Which of 13 crystals that contain silver has a longitudinal speed of sound of 4.120 km/s, within 0.090 km/s? We calculate the longitudinal speed of sound with PET-MAD-S 1.6 in UPET, one candidate at a time. Earlier calculations provide the following values of the volume per atom for the candidates.

| candidate | volume per atom (Å³) |
|---|---|
| KAgGeS3 (P2_1) | 25.461 |
| Cs2AgBiI5Br (I4mm) | 42.944 |
| GaAg9Sn2 (P-3m1) | 18.398 |
| La2MgCdAg4 (P4/mmm) | 23.318 |
| Cu2AgPt (I4/mmm) | 13.904 |
| Ag2Pt3 (C2/m) | 16.114 |
| Zn2AlAgS4 (I-42m) | 20.408 |
| Ag3Pt (Pmmm) | 16.763 |
| In3Ag7Au2 (Amm2) | 18.895 |
| CuAgAu2Sn2 (Immm) | 19.291 |
| LiAl2AgTe4 (I-4) | 30.241 |
| NaAgF2 (R-3m) | 13.320 |
| Al3Cu3Ag (R3m) | 14.238 |

Among crystals that contain silver, a larger volume per atom mostly goes with a lower longitudinal speed of sound, as earlier results show. The search uses this to choose its candidates.

We begin with CuAgAu2Sn2 and obtain 3.212 km/s. The result lies below the target. We therefore turn to Cu2AgPt, whose volume per atom of 13.904 Å³ is smaller, and obtain 4.095 km/s. This crystal is therefore the one the search looks for.